Here we search 11 crystals that contain vanadium for one with a formation energy of −0.88 eV/atom, accepting a deviation of 0.06 eV/atom. The calculations, made one candidate at a time, use PBEsol in Quantum ESPRESSO 7.5. The following table gives the mean nearest-neighbour distance for every candidate. These values were obtained in earlier calculations.

\begin{tabular}{lrr}
\hline
candidate & structure & mean nearest-neighbour distance (Å) \\
\hline
VWCN & P3m1 & 2.0791 \\
ZrV2Co2 & I4/mmm & 2.4003 \\
Ti2VCN2 & Immm & 2.0753 \\
TaV & P2\_1/m & 2.6307 \\
Nb4V2C3N3 & C2/m & 2.1037 \\
CsV2P2 & I4/mmm & 2.5998 \\
VMnSb2 & P-3m1 & 2.6732 \\
V2CoO6 & C2/m & 1.7258 \\
Ti2VCN2 & I4/mmm & 2.0691 \\
VMn4Cr2W & R-3m & 2.4079 \\
VAgTe2 & R-3m & 2.8057 \\
\hline
\end{tabular}

Within crystals that contain vanadium, earlier results show that the formation energy is mostly higher when the mean nearest-neighbour distance is larger. This observation guides the choice that follows.

Our starting candidate is TaV, whose formation energy is found to be 0.07 eV/atom. We are above the target, so we look for a smaller mean nearest-neighbour distance. The choice falls on Nb4V2C3N3, with 2.1037 Å, which gives −0.88 eV/atom. Its value matches the target of −0.88 eV/atom within the tolerance, so this crystal is the one we sought.